The aim is to find, among 12 crystals that contain arsenic, one with a minimum direct gap of 1.25 eV to within 0.05 eV. Candidates are calculated one after another using PBE+D3 in GPAW 26.7.0.

Values of the volume per atom, taken from earlier calculations, are shown for every candidate in the table.

| candidate | structure | volume per atom (Å³) |
|---|---|---|
| GaAlAs2 | R3m | 23.3 |
| GaAs | wurtzite | 23.5 |
| GaAlAs2 | P-4m2 | 23.3 |
| Ga4SbAs2P | I-42m | 24.1 |
| GaAlAs2 | P3m1 | 23.3 |
| Al2AsP | P-4m2 | 21.8 |
| Al4SbAs2P | Pm | 23.9 |
| AlGaAsP | Pmc2_1 | 22.0 |
| AlGa2InAs4 | P-4m2 | 24.6 |
| Al2GaAs3 | I-4m2 | 23.3 |
| SiAs2O7 | P6_3/m | 13.3 |
| GaAs | zinc blende | 23.5 |

Previous results show a trend within crystals that contain arsenic: a larger volume per atom mostly goes with a smaller minimum direct gap. The search uses this to choose.

Calculation begins with Ga4SbAs2P, which gives 0.38 eV. The value is below the target. Moving to a smaller volume per atom, the search turns to Al2AsP (21.8 Å³), which gives 1.45 eV. According to a linear estimate from the last two results, the target corresponds to a volume per atom of about 22.2 Å³. The nearest remaining candidate is AlGaAsP, at 22.0 Å³, which yields 1.27 eV. In total three runs were needed to find the crystal that was looked for.